### Dependence of the minimum direct gap of ScTaPb2O6 (Amm2) on the strain along [001] under uniaxial stress

The question here is which strain along [001] under uniaxial stress gives ScTaPb2O6 (Amm2) a minimum direct gap of 3.28 eV, within 0.01 eV. It is answered by a series of r2SCAN+rVV10 calculations in the unnamed plane-wave code. Calculations are available only at the settings -1, -0.5, 0, +0.5 and +1 %.

A first calculation at 0 % gives a value of 3.26 eV. This is too low. A single run does not show which way the setting should move, so a second run is made at -0.5 %. It gives 3.22 eV.

The change went the wrong way. A calculation on the other side, at +0.5 %, yields 3.29 eV. That result is within the tolerance, and the search is complete after three runs.